This search covers 8 crystals of space group Pm-3m that contain silicon. The goal is a maximum zone-centre phonon frequency without LO shift of 461.5 cm⁻¹, within 10.0 cm⁻¹. Each candidate is calculated in turn with PBE in VASP. Earlier calculations give the volume per atom for every candidate. They are listed here.

| candidate | volume per atom (Å³) |
|---|---|
| Ti3AlSi | 19.42 |
| ScSi4Sn3 | 22.31 |
| Ba3SiSe | 46.48 |
| MgNi3Si | 15.16 |
| Sc3AlSi | 24.62 |
| Sc3GaSi | 24.55 |
| La3InSi | 37.00 |
| Ca3SiO | 21.06 |

Earlier results for crystals of space group Pm-3m that contain silicon show a trend. Those with a larger volume per atom mostly have a lower maximum zone-centre phonon frequency without LO shift. This trend guides the choice of candidates.

The search starts with Ba3SiSe. The result is 183.6 cm⁻¹. This is too low. So a crystal with a smaller volume per atom is next: Sc3AlSi, with 24.62 Å³. It gives 468.4 cm⁻¹. This crystal meets the target. No further candidates were checked.